Using PET-MAD-S 1.6+D3(BJ) in UPET, we calculate the surface energy of 11 films with (11-20) faces one at a time until one lies within 0.03 J/m² of 1.27 J/m². The table below lists the mean nearest-neighbour distance of each candidate from earlier calculations.

| candidate | crystal structure | film | mean nearest-neighbour distance (Å) |
|---|---|---|---|
| GaIn3N4(11-20) | R3m | 3.4 Å | 1.960 |
| Ga3SbAsP(11-20) | P3m1 | 4.1 Å | 2.396 |
| ScInCdO4(11-20) | R3m | 6.8 Å | 2.072 |
| Al2InBP4(11-20) | P3m1 | 5.6 Å | 2.205 |
| ZnCd2SeS2(11-20) | P3m1 | 6.2 Å | 2.397 |
| Al3GaSb4(11-20) | R3m | 8.8 Å | 2.644 |
| YAlO3(11-20) | R-3c | 5.3 Å | 1.913 |
| Al5SbAs3P(11-20) | R3m | 6.1 Å | 2.422 |
| ZnCd2Te3(11-20) | P3m1 | 9.2 Å | 2.691 |
| BeSe(11-20) | wurtzite | 14.6 Å | 2.193 |
| Zn4CdSe5(11-20) | R3m | 6.1 Å | 2.416 |

For films with (11-20) faces, earlier results link a larger mean nearest-neighbour distance to a lower surface energy in most cases. The choice of candidates follows this rule.

We start with YAlO3(11-20) and obtain a surface energy of 1.68 J/m².

The result exceeds the target. We pick a crystal with a larger mean nearest-neighbour distance, BeSe(11-20) at 2.193 Å, and obtain 0.66 J/m².

A straight line through the last two results puts the target at a mean nearest-neighbour distance of about 2.026 Å. Of those left, ScInCdO4(11-20) comes nearest (2.072 Å), and it gives 1.28 J/m².

This crystal is the one that was looked for, and the search ends.